Selecting from crystals of space group Pbcn that contain oxygen by minimum optical phonon frequency

Using VASP with PBEsol, we screen 8 crystals of space group Pbcn that contain oxygen one by one for a minimum optical phonon frequency of 346 cm⁻¹ within 5 cm⁻¹.

From earlier calculations, the candidates have the following volumes per atom:

```
candidate,volume per atom (Å³)
TiO2,10.166
GeO2,9.235
SnO2,11.968
HfO2,12.021
Al2O3,8.372
SiO2,7.724
TaAlO4,10.041
PbO2,13.735
```

Guided by earlier results, in which crystals of space group Pbcn that contain oxygen with a larger volume per atom mostly show a lower minimum optical phonon frequency, the search proceeds accordingly. The calculation begins with TiO2 and yields 147 cm⁻¹. To raise the result, the next candidate has a smaller volume per atom: Al2O3 at 8.372 Å³, yielding 204 cm⁻¹. Too low. A smaller volume per atom is needed, so SiO2 (volume per atom 7.724 Å³) is calculated, giving 344 cm⁻¹. With this result, the crystal matching 346 cm⁻¹ is found.